The task was to find the biaxial strain in the (0001) plane that brought the volume per atom of PdTe2 (CdI2 type) to 25.408 Å³, within 0.050 Å³. Calculations were done with MACE-MPA-0 in MACE 0.3.16. The available runs covered -2, -1, 0, +1 and +2 % and no other settings.

At +1 %, the first result was 25.646 Å³. The value was too high. Since stretching a crystal usually gives it more volume, the next run used -1 %, which gave 25.175 Å³. Following a straight line through the previous two runs to about 0.0 %, we ran at the nearest setting, 0 %, and obtained 25.411 Å³. This met the target of 25.408 Å³ within the tolerance after three runs in total.